This exercise looks for a maximum atomic spin moment of 3.703 μB, within 0.100 μB, among 10 films with (11-20) faces. Candidates are run one after the other with PBEsol in FLEUR MaX-R8.1. Before the calculations, each structure was relaxed using PBE. Previous calculations provide the density of states near the Fermi level of each candidate. The table lists them.

| candidate | crystal structure | film | DOS within 0.2 eV of the Fermi level (states/eV per atom) |
|---|---|---|---|
| CuRh(11-20) | WC type | 8.0 Å | 1.35 |
| CoCu(11-20) | R-3m | 7.5 Å | 1.09 |
| FePd(11-20) | R-3m | 9.5 Å | 0.92 |
| CoPt(11-20) | R-3m | 8.1 Å | 1.31 |
| TiMnSb2(11-20) | P-3m1 | 8.0 Å | 0.72 |
| NiCu(11-20) | R-3m | 7.5 Å | 1.08 |
| MnCu(11-20) | R-3m | 9.0 Å | 0.87 |
| Ni2Au5Pd3(11-20) | – | 7 Å, Ni at the surface | 0.94 |
| CoRh2(11-20) | – | 8 Å, Co at the surface | 1.90 |
| CoRh(11-20) | WC type | 9.3 Å | 1.32 |

The search is guided by earlier results for films with (11-20) faces: where the density of states near the Fermi level is higher, the maximum atomic spin moment is mostly smaller. We start with CoCu(11-20) and obtain a maximum atomic spin moment of 1.851 μB. Since the value is below the target, the next choice is TiMnSb2(11-20), whose density of states near the Fermi level is lower at 0.72 states/eV per atom. The result is 3.734 μB. The result matches the target of 3.703 μB, so this is the crystal sought. The search ends after two runs.